The aim here is to find the strain along a shortest lattice vector under uniaxial stress at which WTeSe (single layer) has a minimum direct gap of 1.40 eV to within 0.01 eV. We address this with LDA in FLEUR. The crystal structures had been relaxed with PBEsol before these calculations. Runs are available at 0, +0.75, +1.5 and +2.25 % and at no other settings.

The first run, at 0 %, gives 1.49 eV.

Because the first run was already at a limit of the range and came out too high, the remaining choices all fall on one side. +0.75 % was next in line and produced 1.45 eV.

A straight line through the last two runs reaches the target at about +1.69 %. The nearest available setting is +1.5 %, which gives 1.40 eV.

That result lies within the tolerance, and no further runs were needed. The search took three runs in total.